The goal is a volume per atom of 16.95 Å³ for WS2 (P6_3/mmc), with a tolerance of 0.03 Å³. We vary the biaxial strain in the (0001) plane and calculate each case with PET-OMAD-S+D3(BJ) in UPET 0.3.1. The choice is restricted. Runs are possible at -0.8, 0, +0.8 and +1.6 %, and not at values in between.

A first calculation at 0 % gives 16.53 Å³. Here the result is too low. Since stretching a crystal usually gives it more volume, we can tell where to look rather than guess. The next run uses +1.6 %, and it yields 16.97 Å³. The result lies within the tolerance, so no further runs are needed. The runs can also be interpolated. This gives about +1.527 % as the setting for exactly 16.95 Å³.